The question is at which biaxial strain in the (0001) plane the minimum optical phonon frequency of TaN (WC type) reaches 517.44 cm⁻¹, within 3.00 cm⁻¹. This can be answered with calculations using PBE in VASP 6.6.1. Of all the settings one might want, only -1.5, 0, +1.5 and +3 % can actually be computed.

A first run at 0 % comes out at 511.29 cm⁻¹. Too low so far. To see which way the value moves, a second run at -1.5 % is needed, and it gives 527.96 cm⁻¹. The neighbouring settings -1.5 % and 0 % give results on either side of 517.44 cm⁻¹, but both miss the tolerance, and there is nothing in between to try. The better of the two is 0 %, with 511.29 cm⁻¹. Linear interpolation between them suggests the target would be reached at about -0.6 %.